Lattice parameter a of LaSc2SbO6 (R32) as a function of pressure

We look for the pressure at which LaSc2SbO6 (R32) has a lattice parameter a of 5.676 Å, within 0.006 Å. The runs use r2SCAN in VASP 6.6.1. The calculations are restricted to the settings 0, 4, 8, 12 and 16 GPa.

First run: 12 GPa, result 5.634 Å. With the value too low, the next setting is chosen on the side indicated by physics: pressure usually shortens the lattice parameters. This gives 4 GPa, with the result 5.692 Å. A straight line through the last two runs reaches the target at about 6.2 GPa. The nearest available setting is 8 GPa, which gives 5.662 Å. Result: no setting is within the tolerance. The target 5.676 Å is bracketed by the neighbours 4 GPa and 8 GPa, but both miss it. Closest: 8 GPa, with 5.662 Å. Linear estimate for the target: about 6.1 GPa.